We want to find, among 11 crystals that contain titanium, a crystal with a formation energy of -0.545 eV/atom, allowing 0.080 eV/atom either way. The formation energy is calculated for one candidate after another with PBEsol in VASP.

From earlier calculations, we already know the volume per atom of each candidate. They are listed here.

\begin{tabular}{lr}
\hline
candidate & volume per atom (Å³) \\
\hline
Ti3NbSi4 (Pmmm) & 14.48 \\
Ti2AlB6 (R-3m) & 8.38 \\
Ti2NiWSi4 (Pm) & 13.68 \\
Ti2Zn5Rh (I4/mmm) & 14.19 \\
BaSrTiSnO6 (P4mm) & 13.01 \\
CdTiO3 (R32) & 11.78 \\
Ti3Mn (Cu3Au type) & 15.16 \\
TiMoGe (P-62m) & 15.40 \\
TiAl3 (P4/mmm) & 16.12 \\
TiNiSi4 (Amm2) & 13.07 \\
TiVMoN3 (P3m1) & 9.19 \\
\hline
\end{tabular}

For crystals that contain titanium, earlier results suggest that a larger volume per atom usually goes with a higher formation energy. This helps us decide which candidate to try.

1. Starting with Ti2Zn5Rh, we get a formation energy of -0.261 eV/atom.
2. The result is above the target. Following the rule of thumb, we move to a smaller volume per atom and choose Ti2NiWSi4 (13.68 Å³), which gives -0.477 eV/atom.

This crystal matches the target closely enough, and the search is complete.